The aim is to find which of 10 crystals that contain lead has a minimum direct gap of 2.537 eV, within 0.100 eV. The minimum direct gap is calculated with PBEsol in the unnamed code, one candidate at a time.

Earlier calculations provide the formation energy for every candidate. These values are collected in the following table.

| candidate | structure | formation energy (eV/atom) |
|---|---|---|
| BaZr2PbO6 | P4/mmm | −2.93 |
| In2Pb3O6 | I4/mmm | −1.15 |
| La2HfPbO6 | R-3 | −2.95 |
| SrHf2PbO6 | Imm2 | −3.00 |
| Pb4TeSe2S | P4mm | −0.47 |
| ScNbPb2O6 | Fm-3m | −2.34 |
| CdPb5S6 | C2/m | −0.55 |
| Cs2Pb2I3Br3 | Pmmm | −1.28 |
| CaZr2PbO6 | I-42m | −2.92 |
| HfSi4PbN8 | Pm | −0.73 |

Earlier results for crystals that contain lead show that those with a higher formation energy mostly have a smaller minimum direct gap. This trend guides the choice of the next candidate. Starting with Cs2Pb2I3Br3, we obtain 1.111 eV. To raise the value toward the target, we move to a lower formation energy with ScNbPb2O6, whose formation energy is −2.34 eV/atom. Its result is 2.518 eV. That value is close enough to the target of 2.537 eV, so this crystal is the one sought.